Among 11 crystals of space group Cm that contain phosphorus, we seek one whose bulk modulus equals 53.5 GPa within 1.0 GPa, evaluating the candidates one after another with MACE-MPA-0 in MACE 0.3.16.

Values of the formation energy from earlier calculations are available for all candidates and appear in the table that follows.

| candidate | formation energy (eV/atom) |
|---|---|
| Al3Ga3As2P4 | -0.4882 |
| Al3Ga2As3P2 | -0.4779 |
| In4SbAsP2 | -0.1774 |
| Ga6AsP5 | -0.2779 |
| In6AsP5 | -0.1179 |
| TaNb3As2P2 | -0.7781 |
| AlGa5P4N2 | -0.3357 |
| AlIn4As2P3 | -0.2996 |
| Al2Ga2InAsP4 | -0.4422 |
| Al6Ga2As7P | -0.4657 |
| Ga2B3P3N2 | -0.1761 |

Previous results for crystals of space group Cm that contain phosphorus suggest that their bulk modulus mostly falls as the formation energy rises, being lower where the formation energy is higher. This relation guided which candidates were tried. We begin with Ga6AsP5, which gives 74.6 GPa. With the result too high, the search moves to Ga2B3P3N2, whose formation energy of -0.1761 eV/atom is higher, and obtains 73.3 GPa. To bring the result down, we choose a crystal with a higher formation energy, In6AsP5 at -0.1179 eV/atom, which gives 53.2 GPa. This crystal therefore meets the target of 53.5 GPa, which completes the search after three runs.